A target minimum direct gap for AlInAs2 (P3m1) and the thickness of a film with (11-20) faces that yields it

The task is to find the thickness of a film with (11-20) faces at which AlInAs2 (P3m1) has a minimum direct gap of 1.87 eV. A deviation of 0.05 eV is allowed. Each run uses PBEsol in VASP. The calculations can be done only at 4.1, 8.3, 12.4 and 16.6 Å.

We begin with 8.3 Å. This gives 1.48 eV.

The result is below the target. We do not yet know the direction. A second run at 16.6 Å gives 0.95 eV.

The result moved away from the target. We therefore try 4.1 Å, in the other direction. The result is 1.90 eV.

This result matches 1.87 eV within the tolerance. So the search is complete.

The next table collects the runs described so far. They are listed in the order they were made.

| thickness (Å) | minimum direct gap (eV) |
|---|---|
| 8.3 | 1.48 |
| 16.6 | 0.95 |
| 4.1 | 1.90 |